# Which biaxial strain in the (001) plane gives FeF3 (ReO3 type) the wanted density

To find the biaxial strain in the (001) plane that gives FeF3 (ReO3 type) a density of 3.16 g/cm³ within 0.01 g/cm³, I ran PBEsol calculations in Quantum ESPRESSO. We can only run the calculations at -0.8, 0, +0.8 and +1.6 %.

Run one, at -0.8 %: 3.30 g/cm³. The value so far is too high. Since stretching a crystal usually lowers its density, the next run was +0.8 %, which gave 3.21 g/cm³. A straight line through the last two runs reaches the target at about +1.69 %. The nearest available setting is +1.6 %, which gives 3.17 g/cm³. The result is within the tolerance. The search is finished after three runs.